## Worked example: which of the crystals that contain silver has the wanted maximum zone-centre phonon frequency without LO shift

Our target is a maximum zone-centre phonon frequency without LO shift of 233.1 cm⁻¹, with a tolerance of 9.0 cm⁻¹. The candidates are 11 crystals that contain silver. We compute their maximum zone-centre phonon frequencies without LO shift one by one with PET-OMAD-S in UPET 0.3.1.

Before starting, we collect the mean nearest-neighbour distance of each candidate. These results come from earlier calculations and appear in the table below.

```
candidate    structure  mean nearest-neighbour distance (Å)
AgPtMo2           Pmm2                                2.700
Ag3AuBi3Sb        Pmm2                                2.936
ZnAl4Ag2Pd        Amm2                                2.633
Ta2Ag             Fmmm                                2.792
In2AgSn2        I4/mmm                                3.115
AlCuAg            P3m1                                2.588
CsKLaAgCl6       F-43m                                2.894
Ag3Au       Cu3Au type                                2.866
CdAg2Au        Heusler                                2.826
Cs2InAgCl6       Fm-3m                                2.773
CoAgO2        P6_3/mmc                                1.948
```

Among crystals that contain silver, a larger mean nearest-neighbour distance mostly goes with a lower maximum zone-centre phonon frequency without LO shift. This is known from earlier results. It helps us choose the next candidate. A first calculation for AlCuAg yields a maximum zone-centre phonon frequency without LO shift of 344.3 cm⁻¹. Too high. Next comes CdAg2Au, with a larger mean nearest-neighbour distance of 2.826 Å. It yields 149.6 cm⁻¹. The linear estimate gives a mean nearest-neighbour distance of 2.724 Å. The best match left is AgPtMo2, at 2.700 Å. The calculation gives 238.1 cm⁻¹. This lies within the tolerance. The search therefore stops at this crystal.